### Films that contain nitrogen screened for a target ionisation energy

One candidate at a time, PBEsol calculations in GPAW are used to find which of 14 films that contain nitrogen reaches an ionisation energy of 6.26 eV, to within 0.10 eV. For reference, the mean nearest-neighbour distance of each candidate, known from previous calculations, is tabulated here.

| candidate | crystal structure | film | mean nearest-neighbour distance (Å) |
|---|---|---|---|
| ZnGeN2(010) | Pna2_1 | 16.0 Å | 1.886 |
| ScAlInN3(11-20) | P3m1 | 6.2 Å | 2.016 |
| ZnSiN2(11-20) | R3m | 9.2 Å | 1.763 |
| Sc2Al3InN6(10-10) | P31m | 14.8 Å | 1.926 |
| Sc5AlN6(10-10) | P31m | 5.4 Å | 2.014 |
| Ge2SiN4(010) | P2_1/m | 6.0 Å | 1.737 |
| LuCuIN(11-20) | P3m1 | 3.7 Å | 2.029 |
| ScBN2(11-20) | P3m1 | 9.1 Å | 1.603 |
| ScAlN2(010) | C2/m | 7.6 Å | 2.019 |
| Ca3AsN(001) | Pnma | 10.0 Å | 2.452 |
| YAlN2(11-20) | R-3m | 8.0 Å | 2.059 |
| BaCSNCl(010) | P2_1/m | 9.2 Å | 1.953 |
| MgGeN2(11-20) | P3m1 | 6.4 Å | 1.859 |
| Sc2Al3N5(001) | – | 10 Å, Sc at the surface | 2.026 |

Previous results show that, for films that contain nitrogen, the mean nearest-neighbour distances and ionisation energies mostly move in opposite directions: a larger mean nearest-neighbour distance goes with a lower ionisation energy. The choice was made accordingly.

The first candidate is ZnGeN2(010). Its ionisation energy comes out as 6.07 eV.

To raise the value, MgGeN2(11-20) is calculated (mean nearest-neighbour distance 1.859 Å, smaller): 5.10 eV.

The result for MgGeN2(11-20) moved away from the target, against the rule of thumb. The mean nearest-neighbour distance is therefore not all that counts. The search is continued. Since the result is too low, Ge2SiN4(010) follows, its mean nearest-neighbour distance being smaller at 1.737 Å. It gives 6.25 eV.

This result meets the target of 6.26 eV, so the crystal sought has been found, after three runs.